### Finding a wanted maximum gap near the Fermi level among tin-doped crystals that contain arsenic

This section searches 9 tin-doped crystals that contain arsenic for a crystal with a maximum gap near the Fermi level of 0.796 eV, allowing a deviation of 0.010 eV. Calculations with PBE in VASP are carried out for one candidate after another. Earlier calculations give the distance to the site's neighbours of each candidate, as listed in the following table.

| candidate | crystal structure | defect | mean distance to neighbours (Å) |
|---|---|---|---|
| Al2SbAs | P-4m2 | Sn-doped, cell of 32 atoms | 2.80 |
| AlInAsP | P3m1 | Sn-doped, cell of 36 atoms | 2.68 |
| Al3SbAs2 | P3m1 | Sn-doped, cell of 24 atoms | 2.64 |
| LiBeAs | P4/nmm | Sn-doped, cell of 24 atoms | 2.52 |
| Ga4As3P | P3m1 | Sn-doped, cell of 32 atoms | 2.62 |
| Al6As3P2N | P31m | Sn-doped, cell of 36 atoms | 2.35 |
| B2SbAs | P-4m2 | Sn-doped, cell of 32 atoms | 2.26 |
| Al2GaSb2As | Imm2 | Sn-doped, cell of 30 atoms | 2.81 |
| Al2Ga2InAs5 | Imm2 | Sn-doped, cell of 30 atoms | 2.69 |

Earlier results for tin-doped crystals that contain arsenic indicate that the distance to the site's neighbours and the maximum gap near the Fermi level mostly move in opposite directions. Candidates with a larger distance to the site's neighbours are therefore expected to have a smaller maximum gap near the Fermi level.

The calculation for Sn-doped Al6As3P2N, the first candidate, gives 0.549 eV. This is too low, so the next candidate should have a smaller distance to the site's neighbours: Sn-doped B2SbAs, with 2.26 Å. It gives 0.802 eV. That result is within the tolerance, so this is the crystal that was sought.